For Zr2TiN3 (P-3m1), we seek the biaxial strain in the (0001) plane at which the density equals 6.670 g/cm³ within 0.006 g/cm³, using MACE-MPA-0 calculations in MACE. For reference, the available settings are -1.5, -1, -0.5 and 0 %, and no others.

At 0 %, the first calculation yields 6.633 g/cm³. The value so far is too low. Since stretching a crystal usually lowers its density, the next run moves to -0.5 %, which gives 6.671 g/cm³. With this, the target of 6.670 g/cm³ is reached within the tolerance, and no further runs are needed. The exact target of 6.670 g/cm³ would lie at about -0.487 %, by interpolation between the runs.